The target for Ta2Nb3VC6 (C2/m) is a density of 9.349 g/cm³, within 0.020 g/cm³. The setting to find is the biaxial strain in the (100) plane, and r2SCAN calculations in VASP 6.6.1 are used for it. Keep in mind that runs are restricted to 0, +0.75, +1.5 and +2.25 %.

Run one is at 0 % and yields 9.696 g/cm³. The value so far is too high. Since stretching a crystal usually lowers its density, the next setting to try is +0.75 %. It gives 9.580 g/cm³.

Going by a straight line through the last two results, the target should be near +2.24 %. At +2.25 %, the nearest setting, we get 9.354 g/cm³. That matches 9.349 g/cm³ within the tolerance, so no more runs are needed.